For SrTe (rock salt), I searched for the share of Sr replaced by Ca that gives a Young's modulus of 54.66 GPa within 0.40 GPa, using calculations with PBEsol in Quantum ESPRESSO 7.5. The settings available to me were 0, 25, 50, 75 and 100 %, and no others.

At 50 %, where I began, the value came out as 58.25 GPa. The value was above the target, but with only one run I did not know in which direction to change the setting. I therefore tried 100 % next and got 63.57 GPa. Using the last two runs for a linear estimate, I expected the target at roughly 16 %. At 25 %, the closest setting I had, the result was 56.24 GPa. From a linear estimate based on the last two runs, the target should be at about 9 %. I ran the closest available setting, 0 %, and got 54.63 GPa. That is close enough to the target of 54.66 GPa, and the search ended after four runs.

The runs I made, listed in the same order as I did them, are shown in this table.

| share replaced (%) | Young's modulus (GPa) |
|---|---|
| 50 | 58.25 |
| 100 | 63.57 |
| 25 | 56.24 |
| 0 | 54.63 |